Biaxial strain in the (0001) plane required for a target density in HfTi4Se10 (P-3m1)

For HfTi4Se10 (P-3m1), the biaxial strain in the (0001) plane is varied until the density is within 0.020 g/cm³ of 6.396 g/cm³. The runs use PBE+D3(BJ) in VASP. Only the following settings can be computed: -3.6, -2.4, -1.2 and 0 %.

The search begins at 0 %, which gives 6.054 g/cm³. So far the result is too low. It is known that stretching a crystal usually lowers its density. This points to -1.2 % as the next setting, and it gives 6.168 g/cm³. The last two runs define a straight line that meets the target at about -3.6 %. Running at the nearest available setting, -3.6 %, gives 6.391 g/cm³. With this result the target of 6.396 g/cm³ is met within the tolerance, after three runs in total.